# Screening of gallium-doped crystals that contain boron for a chosen value of the change in volume per atom

Among 12 gallium-doped crystals that contain boron, I look for a change in volume per atom of 6.9 % within 0.3 %. Each candidate is calculated in turn with PET-OMat-S in UPET.

Earlier calculations give the distance to the site's neighbours for each candidate, as summarised below.

| candidate | crystal structure | defect | mean distance to neighbours (Å) |
|---|---|---|---|
| NbB | Cmcm | Ga-doped, cell of 28 atoms | 2.134 |
| Mo3B2 | P4/mbm | Ga-doped, cell of 30 atoms | 2.155 |
| Mo5SiB2 | I4/mcm | Ga-doped, cell of 32 atoms | 2.647 |
| CaPtB2O6 | R-3 | Ga-doped, cell of 40 atoms | 2.022 |
| FeNiB2 | Amm2 | Ga-doped, cell of 24 atoms | 2.296 |
| AlBSb2 | R3m | Ga-doped, cell of 28 atoms | 2.608 |
| ScB2 | P6/mmm | Ga-doped, cell of 24 atoms | 2.018 |
| Al3InBAs5 | R3m | Ga-doped, cell of 40 atoms | 2.445 |
| BaGeB2O6 | R-3 | Ga-doped, cell of 70 atoms | 2.007 |
| InAg2BSe4 | I-4 | Ga-doped, cell of 32 atoms | 2.491 |
| MnB2 | P6/mmm | Ga-doped, cell of 24 atoms | 1.972 |
| BAs | zinc blende | Ga-doped, cell of 32 atoms | 2.337 |

In earlier results for gallium-doped crystals that contain boron, candidates with a larger distance to the site's neighbours mostly showed a smaller change in volume per atom. I choose the next candidate accordingly. A first calculation for Ga-doped Al3InBAs5 yields -1.2 %. Too low. A crystal with a smaller distance to the site's neighbours comes next, namely Ga-doped MnB2 at 1.972 Å, which gives 6.8 %. I therefore take this crystal as the one I was looking for, since its result meets the target within the tolerance. In total I made two runs.